Sought: a crystal, out of 15 crystals that contain caesium, whose lattice thermal conductivity at 300 K is within 0.1 W/(m K) of 2.7 W/(m K). Method: PBEsol. Program: VASP. One candidate per run.

The transverse speed of sound of each candidate, known from earlier calculations, is listed below.

| candidate | structure | transverse speed of sound (km/s) |
|---|---|---|
| Cs2PtBr6 | Fm-3m | 1.12 |
| CsKS | P4/nmm | 1.54 |
| CsZnAs | P-6m2 | 2.06 |
| Cs2GeCl6 | Fm-3m | 1.35 |
| CsZnSb | P-6m2 | 1.86 |
| CsLiS | P4/nmm | 2.00 |
| CsAlC2O6 | R-3 | 3.02 |
| CsMgF3 | cubic perovskite | 2.91 |
| CsMg4P3 | P4/mmm | 2.80 |
| CsInS2 | R-3m | 2.11 |
| Cs2PtS2 | Immm | 1.68 |
| CsCdF3 | cubic perovskite | 2.17 |
| CsLaSe2 | R-3m | 1.93 |
| CsCdP | P4/nmm | 1.75 |
| Cs2PtCl6 | Fm-3m | 1.26 |

The selection uses a trend seen in earlier results for crystals that contain caesium: a higher transverse speed of sound mostly comes with a higher lattice thermal conductivity at 300 K.

The search begins with CsLaSe2, for which the calculated lattice thermal conductivity at 300 K is 1.9 W/(m K).

The result is too low. CsCdF3, with a higher transverse speed of sound of 2.17 km/s, follows and gives 1.5 W/(m K).

For CsCdF3 the value departs from the target despite its transverse speed of sound. Factors other than transverse speed of sound play a role, and the search goes on. Since the result falls short of the target, the search turns to CsMg4P3, whose transverse speed of sound is higher, at 2.80 km/s. Its result is 2.8 W/(m K).

This meets the target within the tolerance, and the search among the crystals ends here.